Searching among scandium-doped crystals that contain oxygen for a crystal with a chosen maximum gap near the Fermi level

Calculations at the PBEsol level in Quantum ESPRESSO 7.5 are used here to find, one by one, which of 9 scandium-doped crystals that contain oxygen has a maximum gap near the Fermi level of 2.7 eV, within 0.1 eV. From earlier calculations, change in volume per atom is already known for each candidate:

```
candidate,crystal structure,defect,change in volume (%)
SrHf2PbO6,I-42m,"Sc-doped, cell of 40 atoms",-0.550
ZrTiO4,I-4m2,"Sc-doped, −1% biaxial strain in the (001) plane, cell of 30 atoms",1.282
TiO2,Pnma,"Sc-doped, cell of 24 atoms",3.563
LaYAl2O6,Imm2,"Sc-doped, cell of 40 atoms",-1.441
MgO2,R-3m,"Sc-doped, cell of 24 atoms",2.830
Ba2TiSnO6,Fm-3m,"Sc-doped, cell of 40 atoms",1.830
ZrHf3O8,P-42m,"Sc-doped, cell of 24 atoms",-0.013
TiSnPb2O6,P4mm,"Sc-doped, cell of 40 atoms",0.441
HfTiO4,Pmn2_1,"Sc-doped, cell of 24 atoms",2.623
```

For scandium-doped crystals that contain oxygen, earlier results indicate that maximum gap near the Fermi level mostly falls where change in volume per atom is larger. The search uses this to pick candidates.

The first candidate is Sc-doped ZrHf3O8, with a maximum gap near the Fermi level of 4.3 eV.

Since the result is above the target, Sc-doped TiO2 is chosen next for its larger change in volume per atom of 3.563 %. Its result is 2.7 eV.

That matches 2.7 eV closely enough, so the search stops after two runs.